## Screening crystals of space group Cm for a target minimum direct gap

Search among 9 crystals of space group Cm for a minimum direct gap of 2.1 eV (tolerance 0.1 eV). Each candidate run separately, PBE0@PBE in GPAW 26.7.0. Geometry from a prior relaxation with PBE. Candidates with their known mean atomic mass:

\begin{tabular}{lr}
\hline
candidate & mean atomic mass (u) \\
\hline
MgPb4Se2S3 & 111 \\
MgZnO2 & 30 \\
Al4GaSb5 & 79 \\
Si3Ge2C5 & 29 \\
Si3Sn2C5 & 38 \\
MgZn2O3 & 34 \\
Si3Pb2C5 & 56 \\
AlGaIn2N4 & 48 \\
MgZn5S6 & 45 \\
\hline
\end{tabular}

Earlier results for crystals of space group Cm show that a higher mean atomic mass mostly goes with a smaller minimum direct gap. This guides the choice of candidates here. The first candidate, MgZn5S6, gives 4.1 eV. Too high, so the search moves to a higher mean atomic mass. Al4GaSb5, with 79 u, gives 2.1 eV. That meets the target of 2.1 eV, so this crystal is the one looked for. Stopped after two runs.